This memo records a search for the biaxial strain in the (0001) plane at which MnCoNi (P3m1) has a Fermi velocity of 2.404 ×10⁵ m/s, within 0.020 ×10⁵ m/s, using LDA in CP2K. Structural relaxation was done separately, with PBEsol, prior to these calculations. Calculations can be carried out for -3, -1.5, 0, +1.5 and +3 % only, and at no other setting.

Starting at 0 %, the calculation gives 2.506 ×10⁵ m/s. The value is too high, and the direction of change is not yet known. A second run at +1.5 % gives 2.410 ×10⁵ m/s. This is within tolerance of the target, and the search ends.